Searching among crystals of space group R3 for a crystal with a chosen formation energy

This search looks among 15 crystals of space group R3 for a formation energy of −2.26 eV/atom within 0.10 eV/atom. Each candidate is calculated in turn with PBE in SIESTA. Earlier calculations already provide volume per atom for all candidates, summarised in this table.

| candidate | volume per atom (Å³) |
|---|---|
| Ga3InO6 | 11.0 |
| ScGa3O6 | 10.7 |
| V3NiSi4 | 12.9 |
| Ru4SiGe3 | 14.5 |
| CoAuSn2 | 20.4 |
| LuSc2AlO6 | 11.6 |
| Ru4Ge3C | 14.1 |
| AlGaIn2Se6 | 24.6 |
| Co3WSi3Ge | 12.6 |
| Co3NiSi4 | 11.1 |
| Sc3AlO6 | 11.1 |
| Co6PdPtSi8 | 11.9 |
| Ti2FeNiO6 | 10.4 |
| Co3PtSi4 | 11.9 |
| Mg2TiGeS6 | 20.0 |

For crystals of space group R3, earlier results indicate that formation energy is mostly higher where volume per atom is larger. The search uses this to pick candidates.

The search begins with Co3WSi3Ge, which gives −0.25 eV/atom.

Too high. Next is Ti2FeNiO6, whose volume per atom of 10.4 Å³ is smaller, with a result of −2.30 eV/atom.

This crystal is the one that was looked for, and the search ends here.